The question for ReO3 (ReO3 type) is at which biaxial strain in the (001) plane its Fermi velocity reaches 8.951 ×10⁵ m/s, within 0.040 ×10⁵ m/s. We answer it with PBE calculations in SIESTA 5.4.2. For this study, runs are limited to -2.4, -1.2, 0, +1.2 and +2.4 %, with nothing in between.

At 0 %, the first result is 8.564 ×10⁵ m/s. Too low so far. One run is not enough to know which way to go, so a second one at −2.4 % follows, giving 8.947 ×10⁵ m/s. Close enough to the target of 8.951 ×10⁵ m/s, so we are done after two runs.